We ask at which share of Li replaced by Na the transverse speed of sound of LiCl (rock salt) reaches 2.935 km/s, within 0.030 km/s, and answer with PBEsol calculations in VASP 6.6.1. Runs are available at 0, 25, 50, 75 and 100 % and at no other setting.

A first calculation at 75 % gives 2.762 km/s. The result is too low. One point does not fix the direction, so we test 50 %, which yields 2.917 km/s. With this the search reaches 2.935 km/s within the tolerance and stops.